Aim: to find the strain along [0001] under uniaxial stress at which the mean nearest-neighbour distance of InBP2 (P3m1) reaches 2.137 Å, within 0.001 Å. Method: PBEsol calculations in VASP 6.6.1. No setting other than 0, +1, +2 and +3 % can be used in the runs.

At +2 % the first result is 2.133 Å. At this stage the result is too low, and stretching a crystal usually moves its atoms apart. Setting +3 % is therefore run next. It gives 2.137 Å. This is within the tolerance, and the search ends.